### Screening crystals that contain aluminium for a target elastic constant C33

To find a crystal among 16 crystals that contain aluminium whose elastic constant C33 equals 229.00 GPa within 10.00 GPa, we calculated the elastic constant C33 candidate by candidate using PBEsol in VASP. Values of the formation energy for all candidates are available from earlier calculations and are listed below.

| candidate | formation energy (eV/atom) |
|---|---|
| AlGaTlP3 (P3m1) | −0.208 |
| ZrAl2 (P6/mmm) | −0.449 |
| AlCuAgIr (P3m1) | −0.120 |
| Al2InSb3 (I-4m2) | −0.090 |
| Y2ScAlN4 (R3m) | −1.660 |
| AlIn2Sb2P (I-4m2) | −0.102 |
| TiAlCu (I4mm) | −0.298 |
| GaAlN2 (P-4m2) | −1.058 |
| TiAlCo (I4mm) | −0.465 |
| Al5Cu (I4/mcm) | −0.031 |
| Sc2AlBN4 (P4/mmm) | −0.816 |
| AlGa4InP6 (R3) | −0.382 |
| Al3Pd2 (P-3m1) | −0.791 |
| InAlN2 (P-4m2) | −0.705 |
| Al2GaInSb4 (R3m) | −0.090 |
| Al2TeS2 (I4_1md) | −0.857 |

Since earlier results for crystals that contain aluminium show that a lower elastic constant C33 is mostly found where the formation energy is higher, the search was directed accordingly.

For the first candidate, Al3Pd2, we obtain an elastic constant C33 of 270.23 GPa.

The value exceeds the target, and we therefore selected InAlN2, whose formation energy of −0.705 eV/atom is higher. Its calculation gives 222.50 GPa.

This candidate is accordingly the crystal in question, which brought the search to an end.